The objective is to find, among 8 crystals of space group I4/m, a crystal whose effective electron mass is 0.295 mₑ within 0.020 mₑ. Each candidate is calculated separately with r2SCAN+rVV10 in VASP. Prior to these calculations, all structures were relaxed with PBEsol. The table below lists the minimum direct gap of each candidate, as known from earlier calculations.

```
candidate  minimum direct gap (eV)
ZnIn2GeO6                    0.548
Sc2ZnGeO6                    2.152
ZnGa2GeO6                    0.665
TiSnPb2O6                    2.725
Lu2ScAlO6                    4.128
ZnAl2GeO6                    1.499
Ca2TiSnO6                    3.648
LaLu2AlO6                    2.947
```

Earlier results for crystals of space group I4/m show that those with a larger minimum direct gap mostly have a larger effective electron mass. This guides the choice of the next candidate.

For ZnGa2GeO6, the first candidate, the calculated effective electron mass is 0.405 mₑ. The result lies above the target, so ZnIn2GeO6 is taken next because of its smaller minimum direct gap of 0.548 eV. It gives 0.284 mₑ. This is the crystal that was sought, and the search ends.